### Finding the pressure at which ZnCO3 (R-3c) has the wanted volume per atom

For ZnCO3 (R-3c), the task is to tune the pressure until the volume per atom is 8.756 Å³, within 0.050 Å³. Each setting is calculated with PBEsol in VASP 6.6.1. The available settings are 0, 5, 10, 15 and 20 GPa, and any answer must come from this list.

At 0 GPa, the starting point, the result is 9.348 Å³.

Our current value was too high. Physics helps here: pressure lowers the volume per atom. That fixes the side of the next setting, 10 GPa, and the run there gave 8.735 Å³.

That meets the target of 8.756 Å³ within the tolerance, which ends the search after two runs.

Interpolated between the calculated points, the value 8.756 Å³ is reached at roughly 9.66 GPa.